Going through crystals of three elements for one with the wanted minimum direct gap

We want a crystal with a minimum direct gap of 0.67 eV, within 0.07 eV, from a list of 10 crystals of three elements. Method: SCAN+rVV10, program: VASP, one candidate per run. The structures used here were relaxed with HSE06 first. Known mean atomic mass values for the candidates:

| candidate | mean atomic mass (u) |
|---|---|
| MgHgS2 (Cm) | 72.3 |
| HfPb2Se4 (I4/mmm) | 129.8 |
| LaBiO4 (C2/c) | 68.6 |
| LaLuSe3 (Pnma) | 110.2 |
| CdSiN2 (Pna2_1) | 42.1 |
| ZrZnN2 (P3m1) | 46.2 |
| Mg5CdS6 (C2/m) | 35.5 |
| TaZn2N3 (Cmc2_1) | 59.0 |
| YVO4 (I4_1/amd) | 34.0 |
| BaTiS4 (C2/c) | 52.2 |

Earlier work on crystals of three elements suggests a rule of thumb: where the mean atomic mass is higher, the minimum direct gap is mostly smaller. We follow it here.

First candidate: TaZn2N3, with a minimum direct gap of 2.76 eV.

Too high, so we chose LaLuSe3, with a higher mean atomic mass of 110.2 u. It gives 2.24 eV.

Since the value exceeds the target, the next candidate is HfPb2Se4, whose mean atomic mass is higher at 129.8 u. Its result is 0.64 eV.

This is the crystal we were looking for, found after three runs.